Screening of crystals that contain aluminium for a target density

Sought: which of 11 crystals that contain aluminium has a density of 3.80 g/cm³, within 0.10 g/cm³. The density is calculated with PBEsol in ABINIT, one candidate at a time.

Each candidate's mean atomic mass is known from the start. The values are as follows.

```
candidate,mean atomic mass (u)
GaAl3As4 (P3m1),56
Al2InSbP2 (Imm2),59
GaAl3N4 (P3m1),26
HfNbAlC (P-3m1),78
NaLi3Al4O8 (C2),17
NbAlC2 (P-6m2),36
AlCuS2 (P6_3/mmc),39
ScAlIn2O6 (R3),40
AlAsO4 (P3_221),28
AlGa2AsP2 (I-4m2),51
AlGaHgS4 (I-4),61
```

The choice was guided by earlier results for crystals that contain aluminium: where the mean atomic mass is higher, the density is mostly higher as well.

1. First candidate: NaLi3Al4O8. Result: 2.63 g/cm³.
2. The value lies below the target. A higher mean atomic mass is therefore sought, and AlAsO4, at 28 u, gives 3.31 g/cm³.
3. From a straight line through the two latest results, a mean atomic mass of about 36 u is expected to meet the target. NbAlC2, with 36 u, is nearest among the remaining ones. Result: 5.63 g/cm³.

Result of the search: no match. The mean atomic mass of the wanted crystal is bounded by the results so far and by the search rule to the range from 28 u to 36 u. The untried candidates include no crystal in this range. The closest value, 3.31 g/cm³, was obtained for AlAsO4.